The question is which of 11 crystals that contain lanthanum has a band gap of 1.081 eV, within 0.200 eV. It is answered by calculating the band gap of the candidates one by one, with r2SCAN in VASP.

From earlier calculations, the mean nearest-neighbour distance is already available for every candidate. These values are shown below.

```
candidate           mean nearest-neighbour distance (Å)
La2LuAlO6 (R3)                                     2.06
LaCrSe3 (R-3c)                                     2.62
LaRuGe3 (I4mm)                                     2.57
LaZnPO (P4/nmm)                                    2.42
La2ScAlO6 (I4/m)                                   2.04
LaPt2Sn (P4/mmm)                                   3.04
La2Pd4AsP3 (Amm2)                                  2.55
La2Hg3Pt3 (Amm2)                                   2.91
La3Pb (Cu3Au type)                                 3.59
LaTaN2O (Fmmm)                                     2.15
La2LuTaO7 (Cmmm)                                   2.15
```

From earlier results it is known that, for crystals that contain lanthanum, the band gap is mostly smaller when the mean nearest-neighbour distance is larger. This rule, which is limited to crystals that contain lanthanum, is followed here.

1. The first candidate is La3Pb, for which a band gap of 0.000 eV is obtained.
2. A smaller mean nearest-neighbour distance should bring the value up, so LaPt2Sn is chosen, with 3.04 Å. Its result is 0.000 eV.
3. This result is too low, so a crystal with a smaller mean nearest-neighbour distance is chosen next: LaCrSe3, whose mean nearest-neighbour distance is 2.62 Å. It gives 0.220 eV.
4. The value is too low. The next candidate is therefore LaZnPO, whose mean nearest-neighbour distance of 2.42 Å is smaller, and 0.925 eV is found for it.

Since the result is close enough to the target, 1.081 eV, this crystal is taken as the answer.